### The work function of films that contain tellurium: a search for a target value

Out of 8 films that contain tellurium, we look for a crystal whose work function comes to 4.94 eV, allowing 0.03 eV. Its work function is computed candidate by candidate with r2SCAN in the unnamed plane-wave code.

Earlier calculations give the mean nearest-neighbour distance of each candidate, and these values are listed in the table below.

```
candidate	crystal structure	film	mean nearest-neighbour distance (Å)
AuPd2Te6(10-10)	P-31m	12.3 Å	2.65
PbTe(11-20)	–	11 Å, Pb at the surface	3.15
Cu3SbTe4(100)	I-42m	15.1 Å	2.56
Cd2TeSe(110)	–	8 Å, Te at the surface	2.79
In2TeSe(110)	P4/mmm	15.3 Å	2.94
Pd4As4TeSe3(110)	–	9 Å, Te at the surface	2.46
Cd4TeS3(11-20)	R-3m	9.7 Å	2.67
Ag4TeSe5(110)	I4/m	12.3 Å	2.68
```

In earlier results for films that contain tellurium, a larger mean nearest-neighbour distance has mostly been accompanied by a smaller work function. We use this trend to decide which of the candidates to examine.

We start with PbTe(11-20), for which the calculation gives 4.37 eV. That result is too low, so a crystal with a smaller mean nearest-neighbour distance comes next: Ag4TeSe5(110), whose mean nearest-neighbour distance is 2.68 Å. It gives 4.96 eV. With that, the search is over, since this crystal matches the target within the tolerance after two runs.